Calculations with PBEsol, performed in VASP 6.6.1, are used to find the biaxial strain in the (001) plane at which Hf3Co4Ni2Si6 (F222) has a density of 8.85 g/cm³, allowing a deviation of 0.01 g/cm³. Calculations are available only at the settings -0.5, 0, +0.5 and +1 %.

Starting at 0 %, the calculation produces 8.97 g/cm³. The value so far is too high. Since stretching a crystal usually lowers its density, the next run used +1 %, which gave 8.86 g/cm³. Since this value is within the tolerance of the target value, no further runs are needed.